**The biaxial strain in the (0001) plane at which CaCd2As2 (P-3m1) reaches the wanted mean nearest-neighbour distance**

In this part we want to find the biaxial strain in the (0001) plane at which the mean nearest-neighbour distance of CaCd2As2 (P-3m1) reaches 2.807 Å, within 0.001 Å. To answer this we ran calculations with SevenNet-0 in SevenNet. Our choice was restricted to the settings we could actually run, which were -1.5, -1, -0.5 and 0 %.

The run at 0 % comes out at 2.814 Å. Our current value is too high. From physics we expect that stretching a crystal usually moves its atoms apart. Following that, we chose -1 %, and it gave 2.801 Å.

A straight line through the last two runs reaches the target at about -0.54 %. The nearest setting we can use is -0.5 %, and it gives 2.807 Å. This is close enough to 2.807 Å, and we are done after three runs.